The question here is which of 11 crystals that contain molybdenum has a formation energy of −0.5294 eV/atom, within 0.0300 eV/atom. The formation energy is calculated with PBEsol in VASP, one candidate at a time. Here is the mean nearest-neighbour distance of each candidate, as known from earlier calculations:

```
candidate,structure,mean nearest-neighbour distance (Å)
AgMo4,I4/mmm,2.67
ReMo2,Fmmm,2.69
Re6WMo,P-6m2,2.72
V2WMo,Heusler,2.64
TiTaMoSi6,P2,2.53
MnMoH,P3m1,1.91
Ba2TiMoO6,P4/mmm,2.16
TaCo4Mo,F-43m,2.46
Ir9Mo,P-6m2,2.70
Zr2TiMoSi8,P2,2.54
WMoSi4,Pmmn,2.59
```

The choice was guided by earlier results for crystals that contain molybdenum, where those with a larger mean nearest-neighbour distance mostly had a higher formation energy.

First came Zr2TiMoSi8. Its formation energy came out at −0.6132 eV/atom.

Too low, so the search moved to a larger mean nearest-neighbour distance. The next candidate, WMoSi4 with 2.59 Å, gave −0.5268 eV/atom.

That matches the target of −0.5294 eV/atom within the tolerance, so this is the crystal I was looking for. It took two runs to find it.